The aim is to identify which of 9 crystals of space group P-3m1 has a mean nearest-neighbour distance of 2.013 Å within 0.030 Å. Candidates are calculated one after another with SCAN in VASP.

Before the search, the mean atomic mass of each candidate is already available, as shown in the following table.

| candidate | mean atomic mass (u) |
|---|---|
| Si3C | 24 |
| CaMg2Se3 | 54 |
| BaHfN2O8 | 39 |
| Zr3CN2 | 52 |
| SrAl2Si2 | 40 |
| Al3Pt2 | 94 |
| Au3Pd4Sn2 | 139 |
| NbMoN2 | 54 |
| Na2PtF6 | 39 |

In earlier results for crystals of space group P-3m1, the mean nearest-neighbour distance is mostly larger when the mean atomic mass is higher. The selection of candidates is based on this.

1. A first calculation is made for Al3Pt2, yielding 2.505 Å.
2. This result is above the target, so a crystal with a lower mean atomic mass is taken next: Zr3CN2, whose mean atomic mass is 52 u. It gives 2.294 Å.
3. A lower mean atomic mass is sought in the next candidate because the last result lies above the target. This leads to Si3C, with 24 u, which gives 2.021 Å.

The search ends here, since this crystal reaches the target of 2.013 Å within the tolerance after three runs.